Picking from crystals that contain lanthanum the crystal closest to a target maximum zone-centre phonon frequency without LO shift

Question: which of 10 crystals that contain lanthanum has a maximum zone-centre phonon frequency without LO shift of 382.20 cm⁻¹, within 20.00 cm⁻¹? We calculate the maximum zone-centre phonon frequency without LO shift with PBEsol in Quantum ESPRESSO, one candidate at a time. The table lists the mean nearest-neighbour distance of every candidate, taken from earlier calculations.

| candidate | structure | mean nearest-neighbour distance (Å) |
|---|---|---|
| LaIr2 | cubic Laves | 2.857 |
| LaB2 | P6/mmm | 2.220 |
| KLaTe2 | R-3m | 3.282 |
| LaTeF | P4/nmm | 2.809 |
| Li2LaIn | Heusler | 3.045 |
| LaAlS3 | R-3c | 2.472 |
| LaZn | CsCl type | 3.195 |
| LaBr3 | P6_3/m | 3.066 |
| LaGaO3 | R-3c | 2.061 |
| LaClO | P4/nmm | 2.614 |

For crystals that contain lanthanum, earlier results point one way: a larger mean nearest-neighbour distance mostly comes with a lower maximum zone-centre phonon frequency without LO shift. The choice of candidate follows this. We start with KLaTe2, which gives 146.92 cm⁻¹. The value falls short. A smaller mean nearest-neighbour distance should help, so LaIr2, at 2.857 Å. It gives 199.53 cm⁻¹. Since that is too low, we pick a crystal with a smaller mean nearest-neighbour distance, namely LaAlS3 at 2.472 Å. It gives 383.67 cm⁻¹. So this is the crystal we were looking for.